Lattice parameter c of ScNbO4 (P-4m2) and the pressure required for a given value

Which pressure gives ScNbO4 (P-4m2) a lattice parameter c of 4.9822 Å, to a tolerance of 0.0200 Å? Runs with PBEsol in VASP 6.6.1 settle the question. The settings open to calculation are restricted to 0, 5, 10 and 20 GPa.

The initial run is made at 0 GPa and gives 5.1588 Å. The value so far is too high. Since pressure usually shortens the lattice parameters, the next setting is 10 GPa, which gives 5.0340 Å. The previous step moved towards the target without reaching it. Continuing to 20 GPa yields 4.9424 Å. The search ends without a setting within the tolerance. Neighbouring settings 10 GPa and 20 GPa give results on either side of 4.9822 Å. Of these, 20 GPa is closer, with 4.9424 Å. Interpolating linearly places the target at about 15.7 GPa.